Locating a crystal with a chosen minimum direct gap among crystals of space group P-6m2

Aim of this experiment: find, among 15 crystals of space group P-6m2, one with a minimum direct gap of 2.4 eV (tolerance 0.1 eV). Method: PBE in FLEUR MaX-R8.1, one candidate after the other. The calculations used structures that had first been relaxed with PBE+D3(BJ).

Before the search, the mean atomic mass of each candidate is available. The values are these:

```
candidate  mean atomic mass (u)
GaInS2                       62
WMo3Se8                      92
InSe                         97
InTe                        121
GaTe                         99
W3MoS8                       75
GaInSe2                      86
AlBN2                        16
CrMoS4                       46
Ga2TeSe                      87
GeSiC2                       31
WMoS4                        68
GaSe                         74
MoTeSe                      101
In2SeS                       85
```

Among crystals of space group P-6m2, a higher mean atomic mass mostly goes with a smaller minimum direct gap, as earlier results show. We use this to choose which candidate to calculate. The first calculation, for In2SeS, gives 0.5 eV. Too low. The next candidate should have a lower mean atomic mass, so we take AlBN2, whose mean atomic mass is 16 u. Result: 2.3 eV. This crystal is therefore the one we were looking for, and the search ends after two runs.